HfO2 (P4_2/nmc): setting the volume per atom through the choice of share of Hf replaced by Zr

The question is at which share of Hf replaced by Zr the volume per atom of HfO2 (P4_2/nmc) reaches 11.66 Å³, within 0.02 Å³. I approached it with LAK calculations in VASP. Runs are possible at 0, 25, 50, 75 and 100 % and at no other settings.

At 75 %, the calculation gives 11.57 Å³.

Too low, but with only one run the direction is unknown. A run at 100 % gave 11.67 Å³. With the result inside the tolerance, the search stops at this point.